Goal: find the biaxial strain in the (001) plane at which the strain normal to the plane of CaHf2O5 (Cmcm) reaches -1.236 %, within 0.100 %. Calculated with LDA in VASP. Settings are limited to -1.5, -0.75, +0.75 and +1.5 %. Other values cannot be run.

Started at -1.5 %. Result: 1.339 %. So far the value is too high. We know that a crystal that is stretched in a plane usually gets thinner across it. That points to +0.75 %, which gives -0.619 %.

By a straight line through the last two points, the target lies at about +1.46 %. The run at +1.5 %, the closest setting available, gives -1.202 %. This meets the target of -1.236 %. Done after three runs.